# Screening crystals that contain zirconium for a crystal with a given minimum direct gap

We screen 12 crystals that contain zirconium for a minimum direct gap of 4.04 eV, allowing 0.20 eV, with sequential PBE calculations in CP2K.

The table below gives the mean nearest-neighbour distance of every candidate from earlier calculations.

| candidate | structure | mean nearest-neighbour distance (Å) |
|---|---|---|
| NaLaZr2O6 | I-42m | 2.19 |
| Ba3ZrTi2O9 | Pmm2 | 2.14 |
| Mg4ZrHfO8 | C2/m | 2.06 |
| ZrTiSe4 | P2_1/m | 2.64 |
| ZrHfO4 | C2 | 1.95 |
| Zr3HfS8 | I-42m | 2.52 |
| ZrHfSe4 | P-4m2 | 2.69 |
| Zr3HfO8 | P2 | 2.05 |
| ZrHfPb2O6 | Fm-3m | 2.25 |
| ZrSi2Ge3 | P3m1 | 2.47 |
| Sr2ZrTiO6 | Amm2 | 2.09 |
| Lu2Zr2O7 | Fd-3m | 2.14 |

The choice of candidates follows a trend seen in earlier results for crystals that contain zirconium. In these, a larger mean nearest-neighbour distance usually comes with a smaller minimum direct gap. The first candidate is ZrTiSe4, whose minimum direct gap comes out at 0.34 eV. Since the result is too low, the next candidate has a smaller mean nearest-neighbour distance. Mg4ZrHfO8 (2.06 Å) gives 4.17 eV. This crystal is therefore the one we look for, and the search ends.